Using SIESTA with PBE, we vary the biaxial strain in the (111) plane for MgAu (CsCl type) until its density comes to 9.92 g/cm³, within 0.04 g/cm³. The available runs cover -3, -1.5, 0, +1.5 and +3 % and no other settings.

Starting from -1.5 %, the calculation returns 10.35 g/cm³. So far the result is too high. It is known that stretching a crystal usually lowers its density. This points to 0 % as the next setting, which yields 10.14 g/cm³.

The straight line through the last two results meets the target at roughly +1.6 %. Running at the nearest setting, +1.5 %, gives 9.92 g/cm³. With this, the target is met and the search is complete.